Goal: an electron affinity of 5.08 eV, within 0.07 eV, among 13 sheets that contain sulfur. The electron affinity comes from LDA calculations in GPAW 26.7.0, one candidate at a time.

Earlier calculations already give the band gap for every candidate. These values are collected in the following table.

```
candidate             form  band gap (eV)
Sn4TeSe2S     single layer            0.4
Al4Te2SeS     single layer            1.6
PtS2              4 layers            0.2
MnSnP2S6      single layer            0.7
Hf2Se3S       single layer            0.4
PbS           single layer            1.5
HfNb2MoSe4S4  single layer            0.2
MnSnP2Se4S2   single layer            0.5
SbSBr         single layer            0.5
Sb2TeS2       single layer            0.6
WMoSe3S       single layer            1.7
PtSnS4        single layer            1.1
ZrHfS4        single layer            0.9
```

Earlier results for sheets that contain sulfur show that those with a larger band gap mostly have a smaller electron affinity. This guides the choice of the next candidate.

I start with WMoSe3S, which gives 3.91 eV. The result is below the target. I turn to a crystal with a smaller band gap, PtSnS4 (1.1 eV), which gives 5.08 eV. So this is the crystal that fits the target of 5.08 eV. The search ends after two runs.